## Zn3CdSeS3 (Cm): density against biaxial strain in the (001) plane

The target is a density of 4.58 g/cm³ for Zn3CdSeS3 (Cm), within 0.01 g/cm³. The setting to vary is the biaxial strain in the (001) plane. Each run uses r2SCAN in the unnamed plane-wave code. Runs are possible only at -0.8, 0, +0.8 and +1.6 %.

The first run is at 0 %. It gives 4.62 g/cm³. The current value is too high. Physics tells us that stretching a crystal usually lowers its density. This points to +1.6 %, which gives 4.55 g/cm³. Draw a straight line through the last two results. It meets the target near +0.91 %. So the next run is at +0.8 %, which gives 4.58 g/cm³. This meets the target 4.58 g/cm³. No further runs are needed.